**Matching a wanted density among crystals of four elements**

This section looks for one among 11 crystals of four elements with a density of 6.575 g/cm³, within 0.200 g/cm³. Candidates are calculated one at a time with SevenNet-l3i5 in SevenNet. The candidates and their known values of mean atomic mass are shown below.

```
candidate,structure,mean atomic mass (u)
NbMoCN,P4/mmm,54
Li2NbBiO6,P4/m,41
Ni3PdSi3Ge,Pm,55
Zn6Al3GaO12,Pm,33
NiCuPd2Sn4,C2/m,101
Si4GeSnC2,Pm,41
Al6CoCu4Ir,P2/m,56
VGaSi2O8,I-4m2,25
PdPtSiGe,Pm,101
Zr3Hf3AlSn,R-3,119
AlGaIn2As4,P-4m2,78
```

For crystals of four elements, a higher mean atomic mass mostly goes with a higher density. The search uses this as a guide.

The search starts with Li2NbBiO6. It gives 5.416 g/cm³. This lies below the target. A crystal with a higher mean atomic mass is tried next: Al6CoCu4Ir, at 56 u. The result is 6.690 g/cm³. This crystal is the one sought. The search took two runs.